Target: a mean nearest-neighbour distance of 2.491 Å, within 0.050 Å, among 11 crystals of three elements. Each candidate is calculated in turn using SevenNet-0 in SevenNet 0.13.0.

The table gives the known mean atomic mass for every candidate.

| candidate | structure | mean atomic mass (u) |
|---|---|---|
| Tl2BrF | P4/mmm | 127 |
| NdAuPb | P6_3/mmc | 183 |
| Li2ZnGe | Cmcm | 38 |
| Cr2SeS | P3m1 | 54 |
| TaAlO4 | Cmc2_1 | 45 |
| LuAlO3 | P-3m1 | 50 |
| FeCoNi | Imm2 | 58 |
| LiAlF4 | R-3m | 18 |
| Zr2CO | Fd-3m | 53 |
| ScGaN2 | P3m1 | 36 |
| CaZn2Si2 | Imm2 | 45 |

In crystals of three elements, as earlier results show, a larger mean nearest-neighbour distance mostly accompanies a higher mean atomic mass. The search uses this as a guide.

Candidate one is LiAlF4: 1.938 Å.

Below target. Next is FeCoNi, whose mean atomic mass is higher, at 58 u. It returns 2.481 Å.

This crystal is the one sought, and the search ends.